Finding a crystal with a set minimum direct gap among crystals of space group P3m1

The question was which of 11 crystals of space group P3m1 has a minimum direct gap of 1.67 eV, within 0.04 eV. We calculated the minimum direct gap for one candidate at a time with RPBE+D3 in GPAW. Structure relaxation had been done in advance, with PBE+D3(BJ). The candidates and their already known mean atomic masses were as follows.

| candidate | mean atomic mass (u) |
|---|---|
| Ga2In2TeSe3 | 91.7 |
| In2SeS | 85.2 |
| Ga8Se5S3 | 65.6 |
| In8Se5S3 | 88.1 |
| Ga4In4Se5S3 | 76.8 |
| Ga3InS4 | 56.5 |
| Ga3InSe4 | 80.0 |
| Ga8SeS7 | 53.8 |
| SnSeS | 76.6 |
| Al8Se5S3 | 44.2 |
| CdTe | 120.0 |

For crystals of space group P3m1, earlier results indicated that the minimum direct gap is mostly smaller where the mean atomic mass is higher. The choice was guided by this. The search began with SnSeS. Its minimum direct gap was 1.02 eV. The result fell short of the target, so we went to Ga3InS4, whose mean atomic mass of 56.5 u is lower. It gave 1.41 eV. Since the result was too low, we chose Al8Se5S3, with a lower mean atomic mass (44.2 u). Its result was 2.43 eV. From a linear estimate through the last two results, the target lay near a mean atomic mass of 53.4 u. Of the candidates left, Ga8SeS7 came closest with 53.8 u. It gave 1.66 eV. It was within the tolerance, so this crystal was the one sought and the search stopped.